Calculations with PET-OMat-S in UPET were used to determine the biaxial strain in the (0001) plane at which ZnHgSeS (R3m) attains a mean nearest-neighbour distance of 2.4576 Å, within 0.0020 Å. Within this study, runs can be made at -1.5, 0, +1.5 and +3 % and at no other setting.

Starting from 0 %, we obtain 2.4469 Å.

At this stage the result was too low. It is known that stretching a crystal usually moves its atoms apart, so +3 % was chosen next, giving 2.4691 Å.

At +1.5 %, the setting closest to the linear estimate of +1.4 %, the result is 2.4583 Å.

The result agrees with the target of 2.4576 Å within the tolerance, so the search stopped here.